At which pressure does the lattice parameter a of LaCuO2 (R-3m) reach 3.76 Å, within 0.01 Å? We answer this with PBE+U calculations in SIESTA 5.4.2. Runs can be performed at 0, 4, 8 and 16 GPa, but not at any intermediate setting.

We start at 0 GPa, which gives 3.86 Å.

Because pressure usually shortens the lattice parameters, a value that is too high points toward 8 GPa. That run gives 3.76 Å.

This is within the tolerance, so the search ends here after two runs.